### Target band gap: a search through crystals that contain zinc

Which of 9 crystals that contain zinc reaches a band gap of 4.2 eV? A deviation of up to 0.1 eV is accepted. The candidates are calculated one after the other, using DSH in VASP. Each crystal structure was first relaxed with r2SCAN. The present values were calculated afterwards.

The candidates and their known mean atomic masses are as follows.

```
candidate	structure	mean atomic mass (u)
ZnSiN2	R-3m	30.37
ZnTe	P6_3mc	96.49
ZnSnN2	R-3m	53.03
ZnCN2	R-3m	26.35
ZnO	rock salt	40.69
ZnGeN2	R-3m	41.51
ZnTe	zinc blende	96.49
MgZnTeSe	Cc	74.06
MgZnSe2	R3m	61.91
```

Guide for the search: earlier results for crystals that contain zinc. In these, the band gap is mostly smaller where the mean atomic mass is higher.

The first calculation is for MgZnTeSe. The result is 3.2 eV. The value lies below the target. So the next candidate should have a lower mean atomic mass. ZnGeN2 is chosen, at 41.51 u. Its result is 2.3 eV. With ZnGeN2, the value moved the wrong way. So the mean atomic mass alone does not decide the outcome. Since the value is too low, ZnCN2 follows. Its mean atomic mass of 26.35 u is lower. The calculation gives 4.2 eV. This crystal matches the target of 4.2 eV. The search is complete after three runs.